Density of SiPbS3 (R3c) as a function of strain along [0001] under uniaxial stress

The aim is to set the strain along [0001] under uniaxial stress so that SiPbS3 (R3c) reaches a density of 4.089 g/cm³, to within 0.005 g/cm³. Calculations with WC in GPAW are used for this. The available settings are -2, -1, 0, +1 and +2 %. No others can be run.

We start at 0 %. The result is 4.136 g/cm³. The current value is too high. It is known that stretching a crystal usually lowers its density. This points towards +1 %, which gives 4.113 g/cm³. A linear estimate from the last two points puts the target near +2.0 %. We run at +2 %, the closest setting on offer, and get 4.091 g/cm³. The result falls within the tolerance. No further runs are needed.

For reference, the runs are set out below in the order in which they were done.

| strain (%) | density (g/cm³) |
|---|---|
| 0 | 4.136 |
| 1 | 4.113 |
| 2 | 4.091 |